The task is to find which of 12 crystals of two elements has a density of states near the Fermi level of 0.643 states/eV per atom, within 0.020 states/eV per atom. The density of states near the Fermi level is calculated for one candidate at a time, with LDA+SOC in FLEUR MaX-R8.1. The structures used here come from an earlier relaxation with PBEsol. Known values of the mean atomic mass for the candidates are these.

| candidate | mean atomic mass (u) |
|---|---|
| ScN (rock salt) | 29.48 |
| LuMg (CsCl type) | 99.64 |
| AuPd (R-3m) | 151.69 |
| ZrCd2 (I4/mmm) | 105.35 |
| VB2 (P6/mmm) | 24.19 |
| AgMo (Pmma) | 101.91 |
| Al6Ru (R-3) | 37.57 |
| NbW2 (CdI2 type) | 153.53 |
| RhBi (NiAs type) | 155.94 |
| PdTe2 (CdI2 type) | 120.54 |
| LuCd (CsCl type) | 143.69 |
| YB2 (P6/mmm) | 36.84 |

Earlier results for crystals of two elements show a trend. Those with a higher mean atomic mass mostly have a higher density of states near the Fermi level. This guides the choice. The rule applies only to crystals of two elements.

A first calculation for PdTe2 gives 0.500 states/eV per atom. That is too low. The next candidate has a higher mean atomic mass. It is AuPd, with a mean atomic mass of 151.69 u. It gives 0.647 states/eV per atom. The match is found. The search ends here, after two runs.